The aim here is to find the biaxial strain in the (001) plane that gives MgGeO3 (C2/m) a strain normal to the plane of -0.4 % within 0.1 %. All calculations were done with PBEsol in VASP. Only -2, -1, +1 and +2 % can be used as settings.

A first run at +2 % results in -0.8 %. The value so far is too low. Since a crystal that is stretched in a plane usually gets thinner across it, I moved to -1 %, which gave 0.4 %.

A straight line through the last two runs reaches the target at about +1.0 %. The nearest available setting is +1 %, which gives -0.4 %. This run, at +1 % with -0.4 %, satisfies the target, and I stopped the search after three runs.

Below, each run mentioned in the text appears in the order in which I performed it.

```
strain (%)	normal strain (%)
2	-0.8
-1	0.4
1	-0.4
```